## Tuning the density of GaInSeS (P-6m2) by strain along [0001] under uniaxial stress

The workflow varies the strain along [0001] under uniaxial stress for GaInSeS (P-6m2). It stops when the calculated density is within 0.005 g/cm³ of 4.922 g/cm³. All runs use PBE+D3(BJ) in VASP 6.6.1. Only the settings -3, -2, -1 and 0 % are available for runs.

A first calculation is made at 0 %. It returns 4.849 g/cm³.

The current value is too low. It is known that stretching a crystal usually lowers its density. The search therefore moves to -2 %, which gives 4.922 g/cm³.

The result matches the target of 4.922 g/cm³ within the tolerance. No further runs are needed.